Here there are 11 crystals that contain barium, and the goal is the one whose band gap comes to 2.02 eV, within 0.10 eV. Each candidate is calculated separately with G0W0@LDA, using ABINIT. The geometries used here come from an earlier relaxation with LDA. To guide the choice, this is the mean atomic mass of every candidate, already known:

\begin{tabular}{lrr}
\hline
candidate & structure & mean atomic mass (u) \\
\hline
CsBa2PCl2 & P-6m2 & 85 \\
BaZrO3 & cubic perovskite & 55 \\
BaTiO3 & P4mm & 47 \\
CsBa2PBr2 & P-6m2 & 100 \\
BaMg2Bi2 & P-3m1 & 121 \\
BaHI & P4/nmm & 88 \\
BaTiO3 & cubic perovskite & 47 \\
CsBa2PI2 & P-6m2 & 115 \\
BaTiO3 & Amm2 & 47 \\
BaTiO3 & R3m & 47 \\
BaCaCl2F2 & P4mm & 48 \\
\hline
\end{tabular}

Earlier results for crystals that contain barium show that a higher mean atomic mass mostly goes with a smaller band gap, and we use that to pick the next candidate.

Our first pick is BaHI. It comes out at 3.80 eV. The result is too high, so a crystal with a higher mean atomic mass comes next: CsBa2PI2, with a mean atomic mass of 115 u. It gives 2.04 eV. That matches the target of 2.02 eV, so this is the crystal the search was after.